Matching a wanted density within crystals of space group P-4m2 that contain tellurium

The 8 crystals of space group P-4m2 that contain tellurium are searched for a density of 5.8 g/cm³, within 0.1 g/cm³, by calculating one candidate at a time with Stillinger-Weber in LAMMPS.

The mean atomic mass of each candidate is already known:

| candidate | mean atomic mass (u) |
|---|---|
| Hg4Te3Se | 158.0 |
| Zn3CdTe2Se2 | 90.2 |
| ZnCd3Te4 | 114.1 |
| Zn6Te5Se | 92.4 |
| Cd4TeS3 | 84.2 |
| Cd4Te3Se | 113.9 |
| Cd3HgTe4 | 131.0 |
| Zn4Te3Se | 90.4 |

Among crystals of space group P-4m2 that contain tellurium, those with a higher mean atomic mass have mostly had a higher density in earlier results, and the choice of candidates follows this.

The search starts with Zn6Te5Se, whose density comes out as 5.6 g/cm³. The result is too low, so Cd4Te3Se follows, with a higher mean atomic mass of 113.9 u. It yields 5.9 g/cm³. The value falls inside the tolerance, so the search stops with this crystal.